**Determination of the strain along [001] under uniaxial stress required for a target uniaxial stress in TiAl (P4/mmm)**

Calculations at the SCAN+rVV10 level with VASP 6.6.1 were used to find the strain along [001] under uniaxial stress for which the uniaxial stress of TiAl (P4/mmm) equals -1.21 GPa to within 0.20 GPa. No runs are possible at settings other than -1, -0.5, +0.5 and +1 %.

The search was started at -1 %, where -1.77 GPa was found. The value obtained so far was too low. Since more stretching needs more tensile stress, the search moved to +0.5 %, which gave 0.79 GPa. From a straight line through the two most recent points, the target is expected at about -0.67 %. The run at -0.5 %, the nearest available setting, yielded -0.87 GPa. Although the target of -1.21 GPa is bracketed by the results for the neighbouring settings -1 % and -0.5 %, both deviate from it by more than the tolerance. The best agreement is found for -0.5 %, with -0.87 GPa. By linear interpolation, the target would be reached at roughly -0.69 %.